For V8N (P4_2/mnm), which thickness of a film with (100) faces brings the density of states near the Fermi level to 1.088 states/eV per atom, within 0.005 states/eV per atom? Each trial is a PBEsol calculation in the unnamed plane-wave code. The available settings are 4.3, 8.6, 12.9 and 17.2 Å. There are no runs at any other setting.

Starting point: 8.6 Å, which gives 1.097 states/eV per atom. Too high, and one run alone gives no direction. At 17.2 Å the result is 1.051 states/eV per atom.

The results at 8.6 Å and 17.2 Å bracket the target. We try 12.9 Å, which lies between them: 1.085 states/eV per atom. This lies within the tolerance of the target, and the search is done.

Here are all the runs from above, in the order they were done.

<table>
<tr><th>thickness (Å)</th><th>DOS within 0.2 eV of the Fermi level (states/eV per atom)</th></tr>
<tr><td>8.6</td><td>1.097</td></tr>
<tr><td>17.2</td><td>1.051</td></tr>
<tr><td>12.9</td><td>1.085</td></tr>
</table>